We ask which of 12 sodium-doped crystals has a change in volume per atom of −1.919 %, within 0.200 %. We compute the change in volume per atom for one candidate at a time with MACE-MPA-0+D3(BJ) in MACE. Known values of the distance to the site's neighbours, from earlier calculations, are listed for each candidate in the table.

```
candidate,crystal structure,defect,mean distance to neighbours (Å)
Ba4Zr3O10,I4/mmm,"Na-doped, cell of 34 atoms",2.8717
Mg2ZnO3,P-3m1,"Na-doped, cell of 24 atoms",2.2273
Li5CuCl6,P3m1,"Na-doped, cell of 36 atoms",2.6290
CsCaH3,R-3m,"Na-doped, −1% biaxial strain in the (111) plane, cell of 35 atoms",2.3197
Li16Nb2N8O,R-3,"Na-doped, cell of 27 atoms",2.4223
ZrO2,P4_2/nmc,"Na-doped, cell of 24 atoms",2.3609
InSe,P-6m2,"Na-doped, cell of 32 atoms",2.9329
Cs2AgBiBr6,Fm-3m,"Na-doped, cell of 40 atoms",2.8462
InSb,zinc blende,"Na-doped, cell of 32 atoms",2.8526
BaTiO3,R3m,"Na-doped, cell of 45 atoms",2.8454
MgO,rock salt,"Na-doped, cell of 32 atoms",2.2355
KB3H3,Fm-3m,"Na-doped, cell of 56 atoms",3.0388
```

Previous results on sodium-doped crystals indicate that the change in volume per atom is mostly smaller where the distance to the site's neighbours is larger. The search relies on this trend.

The first candidate is Na-doped ZrO2. Its change in volume per atom comes out as 1.104 %. This exceeds the target. The next candidate has a larger distance to the site's neighbours. We choose Na-doped Ba4Zr3O10, with 2.8717 Å, which yields −0.750 %. The value lies above the target, so we move to a larger distance to the site's neighbours. Na-doped KB3H3 has 3.0388 Å and gives −1.870 %. It matches −1.919 % within the tolerance. The search ends after three runs.